At which pressure does the density of TaNb2N3 (C2/m) come to 10.346 g/cm³, within 0.010 g/cm³? This is determined with revPBE in SIESTA. Calculations are available for 0, 2.5, 5 and 7.5 GPa only.

Starting at 0 GPa, a value of 10.260 g/cm³ is obtained. The result is too low, and pressure raises the density. The next setting is therefore 2.5 GPa, for which 10.345 g/cm³ is obtained. This is within the tolerance, and the search is ended.